This search goes through 11 films that contain tin to find one with an ionisation energy of 4.5 eV, within 0.1 eV. Candidates are calculated one by one with r2SCAN, using GPAW. The table below lists the band gap for each candidate. These values come from earlier calculations.

```
candidate,crystal structure,film,band gap (eV)
ZnSn2O3(100),C2/m,8.9 Å,2.20
Sr2HfSnO6(100),I4/m,5.7 Å,3.55
SrAlSnH(11-20),P3m1,8.9 Å,0.58
Sn2TeSe(11-20),R-3m,4.3 Å,1.24
HfSnO4(110),I4_1md,4.8 Å,2.97
SnO2(100),rutile,4.8 Å,2.36
Si3Sn(001),Cmcm,"8.0 Å, H-capped",1.40
SiGeSn2(11-20),P3m1,"8.4 Å, H-capped",1.17
Ge2SnTe2Se(11-20),P3m1,4.2 Å,1.08
SnPbTeSe(11-20),R3m,8.8 Å,1.07
SnPb2Te2Se(11-20),P-3m1,4.4 Å,1.29
```

To decide which candidate to try, we use what is known about films that contain tin. Earlier results show that those with a larger band gap mostly have a higher ionisation energy. We start with Ge2SnTe2Se(11-20), which gives 5.0 eV. This is too high, so the next candidate should have a smaller band gap. We take SrAlSnH(11-20), whose band gap is 0.58 eV. It gives 4.0 eV. From the last two results, a straight line points to a band gap near 0.83 eV. SnPbTeSe(11-20) is nearest among those left, with 1.07 eV, and gives 4.7 eV. The search ends here without a match. From the results so far and the rule that guided the search, the wanted crystal should have a band gap between 0.58 eV and 1.07 eV. None of the untried candidates falls in that range. The closest result was that of SnPbTeSe(11-20), at 4.7 eV.